Calculations with r2SCAN in VASP were run to find the strain along [001] under uniaxial stress that brought the volume per atom of Si3Ge (Cmcm) to 21.045 Å³ within 0.030 Å³. Runs were possible only at 0, +1.5, +3 and +4.5 %.

At 0 %, the initial run yielded 20.687 Å³. Because stretching a crystal usually gives it more volume, and because the value so far was too low, the search continued with +3 %. This run gave 21.058 Å³.

That value lay within the tolerance, and the search was closed. The runs, interpolated, gave about +2.89 % as the setting for exactly 21.045 Å³.